This search looked for the share of Se replaced by S that brought the mean nearest-neighbour distance of WSe2 (single layer) to 2.5364 Å, with a tolerance of 0.0070 Å, using PBEsol in VASP 6.6.1. Runs were possible only at the following settings: 0, 25, 50, 75 and 100 %.

The first run, at 50 %, gave 2.4513 Å.

The value was below the target. Since one run gave no direction, a second run followed at 25 %, giving 2.5037 Å.

The last two runs, joined by a straight line, pointed to about 9 %. At 0 %, the closest available setting, the result was 2.5373 Å.

The tolerance was met at this point, and the search ended.